# Adjustment of strain along [111] under uniaxial stress to obtain a given band gap in Li2O (antifluorite)

Calculations with LDA in Elk 10.4.9 are used to identify the strain along [111] under uniaxial stress that brings the band gap of Li2O (antifluorite) to 4.830 eV, within 0.006 eV. Structural relaxation preceded these calculations and was performed with PBEsol. The set of permitted settings comprises 0, +1.5, +3 and +4.5 % and nothing beyond these.

A first calculation is carried out at 0 % and returns 4.849 eV. At the limit of the range the value obtained was higher than required. The search therefore moves inward to +3 %, for which the calculation gives 4.787 eV. A straight line fitted to the last two values meets the target at approximately +0.9 %. The run at +1.5 %, the setting closest to this estimate, returns 4.818 eV. Although the results for the adjacent settings 0 % and +1.5 % enclose the target of 4.830 eV, both lie outside the tolerance. Of the two, +1.5 % gives the closer value, 4.818 eV. On a linear interpolation the target would be reached at about +0.9 %.